**A target formation energy among crystals that contain tungsten**

Which of 11 crystals that contain tungsten has a formation energy of -1.35 eV/atom, within 0.08 eV/atom? We calculate the formation energy for one candidate at a time, with PBEsol in CP2K. Each candidate comes with a known mean atomic mass, listed below.

\begin{tabular}{lrr}
\hline
candidate & structure & mean atomic mass (u) \\
\hline
GaCuW2O8 & C2/c & 52 \\
PtW & P4/nmm & 189 \\
Ru3WO8 & R-3 & 51 \\
W2Mo & I4/mmm & 155 \\
Ba2ZnWS6 & Fm-3m & 72 \\
W2MoSi6 & C2/m & 70 \\
ZrHfW2Mo2 & Imm2 & 138 \\
WMo6 & Fmmm & 109 \\
TiWO4 & Imm2 & 49 \\
WMoSiB & P3m1 & 80 \\
TiWSiC & R3m & 68 \\
\hline
\end{tabular}

Earlier results for crystals that contain tungsten show that those with a higher mean atomic mass mostly have a higher formation energy. We use this to guide the choice.

First we calculate WMoSiB. We get -0.13 eV/atom. This is too high. So we pick a crystal with a lower mean atomic mass: Ru3WO8, with 51 u. It gives -1.31 eV/atom. This crystal meets the target. No further calculation is needed.